On the choice of pressure that gives Pd2PbO3 (Cmmm) a desired lattice parameter b

This section follows a search for the pressure that gives Pd2PbO3 (Cmmm) a lattice parameter b of 12.3440 Å, within 0.0200 Å, the lattice parameter b being calculated with PBEsol in SIESTA. The search is confined to the settings 0, 4, 8 and 12 GPa, since these are the only ones at which a run can be made.

We begin at 0 GPa, where the calculation gives 12.5277 Å.

It is known that pressure usually shortens the lattice parameters. With the current value too high, this fixes the side on which the search must continue, and the run with 8 GPa returned 12.1938 Å.

Drawing a straight line through the last two points, one expects the target near 4.4 GPa. The run at 4 GPa, the nearest setting to this, yields 12.3371 Å.

That is close enough to 12.3440 Å, so no further run is needed.